The task is to find, among 11 crystals of space group I4mm, a crystal whose band gap is 0.884 eV within 0.040 eV. Each candidate is computed in turn with rVV10 in the unnamed plane-wave code. From earlier calculations we already have the formation energy for every candidate:

```
candidate    formation energy (eV/atom)
CdGePb2O4                         -1.09
ZnCd3O4                           -0.96
Ga4BiSb3                           0.03
In4BiSb3                           0.03
ZnCdPb2O4                         -1.07
CdPdSb3                            0.05
Cd3NiO4                           -0.93
Sr3PbO4                           -2.34
Mg5CdPb6O12                       -1.67
SnPb3O4                           -1.30
HfPtPbO4                          -1.58
```

To guide the choice, we use a trend from earlier results for crystals of space group I4mm: those with a higher formation energy mostly have a smaller band gap. We begin with Ga4BiSb3 and obtain 0.000 eV. To bring the value up, the next candidate has a lower formation energy: ZnCd3O4 (-0.96 eV/atom). It returns 0.000 eV. As the value falls short of the target, the next candidate should have a lower formation energy. This is Mg5CdPb6O12, at -1.67 eV/atom, which gives 0.875 eV. That result matches the target of 0.884 eV, and the search stops after three runs.